At which strain along [100] under uniaxial stress does TiTaNb5Ru7 (Amm2) attain a mean nearest-neighbour distance of 2.6645 Å (tolerance 0.0007 Å)? This is addressed with PBE calculations performed in the unnamed code. Calculations are available only at the following settings: -2, -1, 0, +1 and +2 %.

The first setting, 0 %, yields 2.6607 Å. The current value is too low. Since stretching a crystal usually moves its atoms apart, the next run uses +1 % and gives 2.6644 Å. As this is within tolerance of the target value, no further runs are needed.